# Crystals of space group I-4: looking for a suitable bulk modulus

Among 10 crystals of space group I-4, the aim was to find one whose bulk modulus is 54.3 GPa, give or take 6.0 GPa. Each candidate was calculated in turn with PET-OMAD-S+D3(BJ), using UPET 0.3.1.

Here are the formation energies of the candidates, as known from previous calculations:

```
candidate   formation energy (eV/atom)
Zn2SiGeSb4                      0.0979
Mg2SiSnN4                      −0.9354
Zn2SiGeAs4                     −0.0956
Zn2SiGeP4                      −0.2315
AlCuSi2N4                      −1.1145
CaMgPb2P4                      −0.0399
SiGe5N8                        −0.4081
BiPS4                          −0.3512
NaAlSi2N4                      −1.1739
LiAlSi2N4                      −1.3977
```

Among crystals of space group I-4, a higher formation energy usually goes with a lower bulk modulus, at least in earlier results. That steered which candidates I picked.

First up was LiAlSi2N4, at 190.4 GPa.

With the result too high, I turned to SiGe5N8, which has a higher formation energy (−0.4081 eV/atom), and obtained 204.0 GPa.

The result for SiGe5N8 moved away from the target, against the rule of thumb, so the formation energy is clearly not all that counts. Being above the target, this pointed towards a higher formation energy, so I took Zn2SiGeSb4 next, with a formation energy of 0.0979 eV/atom, and got 57.4 GPa.

This crystal fits the target, so no further candidates needed checking.